At what biaxial strain in the (001) plane does the strain normal to the plane of LiSbSe2 (Cm) come to -0.7 %? A result within 0.2 % is accepted, and each run is made with PET-OMAD-S in UPET. It is assumed that runs are possible at -3, -1.5, +1.5 and +3 % and at no other settings.

The search is begun at +3 %, where -1.5 % is found. The next setting is fixed by the observation that a crystal that is stretched in a plane usually gets thinner across it. As the present value is too low, the run is made at +1.5 %. It gives -0.7 %. The target of -0.7 % is thus met within the tolerance, and the search is complete after two runs.